**Identification of a crystal with a specified band gap among crystals that contain aluminium**

The search concerns which of 15 crystals that contain aluminium has a band gap of 1.374 eV to within 0.200 eV. Candidates are evaluated one by one using G0W0@PBEsol in VASP 6.6.1. The crystal structures had been relaxed beforehand with PBEsol.

The following table gives the mean atomic mass of each candidate, which is known in advance.

| candidate | structure | mean atomic mass (u) |
|---|---|---|
| AlB3N4 | P-43m | 14 |
| AlIn2Sb3 | I-4m2 | 104 |
| Al2GaN3 | P6_3mc | 28 |
| AlGa2N3 | P6_3mc | 35 |
| RbAlO2 | Fd-3m | 36 |
| YAlN2 | R-3m | 36 |
| Al2GaInN4 | P3m1 | 37 |
| Al4Sb3As | P-43m | 69 |
| AlGaB2N4 | Amm2 | 22 |
| Al3SbAs2 | Imm2 | 59 |
| Al4AsP3 | Amm2 | 34 |
| Al2InSb2As | P3m1 | 81 |
| AlGa3P4 | P3m1 | 45 |
| Al2GaP3 | I-4m2 | 36 |
| AlGaIn2O6 | P-6m2 | 42 |

Earlier results for crystals that contain aluminium show that a higher mean atomic mass mostly goes with a smaller band gap, and this trend is used to guide the choice of candidates.

Calculation of the first candidate, Al3SbAs2, gives 1.630 eV. As the result is too high, Al4Sb3As is calculated next, its mean atomic mass of 69 u being higher. It yields 1.356 eV. With this value, the target of 1.374 eV is reached, and this crystal was taken as the answer after two runs.